Our goal here: a volume per atom of 18.0 Å³ for W3MoS8 (P-6m2), within 0.1 Å³, by choosing the right biaxial strain in the (0001) plane. All runs are done with GFN1-xTB in tblite 0.8.0. Runs can only be done at the following settings: 0, +1.5, +3 and +4.5 %.

At +1.5 %, our first calculation gives 17.6 Å³. It helps to remember that stretching a crystal usually gives it more volume. Our value is too low, so +4.5 % is the next setting on the right side, and it gives 18.4 Å³.

From the last two runs, a linear estimate puts the target at roughly +3.0 %. We run at +3 %, as close as we can get, and obtain 18.0 Å³. The result lies within the tolerance, which completes the search.